Which of 9 crystals that contain indium has an effective electron mass of 0.21 mₑ, within 0.01 mₑ? We calculate the effective electron mass one candidate at a time with optB86b-vdW in VASP. All crystal structures had been relaxed with PBEsol before these calculations. For each candidate, the minimum direct gap is known from earlier calculations:

```
candidate          minimum direct gap (eV)
ScInN2 (R3m)                           1.4
Al2GaInN4 (P3m1)                       1.0
Lu3InN4 (I4/mmm)                       0.7
ScInN2 (I4_1/amd)                      1.8
AlGa2In3P6 (P31m)                      1.0
InBiO3 (C2/m)                          2.0
InAlN2 (R3m)                           0.9
AlInO3 (R-3c)                          2.3
ScInO3 (R32)                           3.2
```

In crystals that contain indium, a larger effective electron mass mostly goes with a larger minimum direct gap, according to earlier results. This guides the search.

1. The first candidate is AlGa2In3P6. Its effective electron mass comes out as 0.13 mₑ.
2. The value is below the target. We move to a larger minimum direct gap and try ScInN2 (I4_1/amd) (1.8 eV), which gives 0.21 mₑ.

This crystal is the one we were looking for.